The target was a maximum zone-centre phonon frequency without LO shift of 441.0 cm⁻¹, within 20.0 cm⁻¹, among 8 crystals of space group R3m. Calculations used SevenNet-l3i5+D3(BJ) in SevenNet, one candidate at a time.

The volume per atom of each candidate was known from earlier calculations and is listed below.

<table>
<tr><th>candidate</th><th>volume per atom (Å³)</th></tr>
<tr><td>GaInCdO4</td><td>13.08</td></tr>
<tr><td>Cs2SnI3Cl3</td><td>38.39</td></tr>
<tr><td>RbLiTaNbO6</td><td>13.17</td></tr>
<tr><td>Cd2AsCl</td><td>29.06</td></tr>
<tr><td>YSc2In2N5</td><td>12.53</td></tr>
<tr><td>BaCaTi2O6</td><td>12.41</td></tr>
<tr><td>MgScGaO4</td><td>11.36</td></tr>
<tr><td>ZnInTlO4</td><td>13.95</td></tr>
</table>

The choice of candidates followed a trend seen in earlier results for crystals of space group R3m: where the volume per atom was larger, the maximum zone-centre phonon frequency without LO shift was mostly lower. First, BaCaTi2O6 was calculated. Its maximum zone-centre phonon frequency without LO shift came out as 803.4 cm⁻¹. The result lay above the target. The next candidate, Cd2AsCl, had a larger volume per atom (29.06 Å³) and gave 217.0 cm⁻¹. Since the value fell short of the target, ZnInTlO4 was chosen for its smaller volume per atom of 13.95 Å³. Its result was 550.3 cm⁻¹. The search ended without a match. Based on the results so far and the rule that guided the search, the wanted crystal was expected to have a volume per atom between 13.95 Å³ and 29.06 Å³, but no untried candidate fell in that range. The closest result was that of ZnInTlO4, at 550.3 cm⁻¹.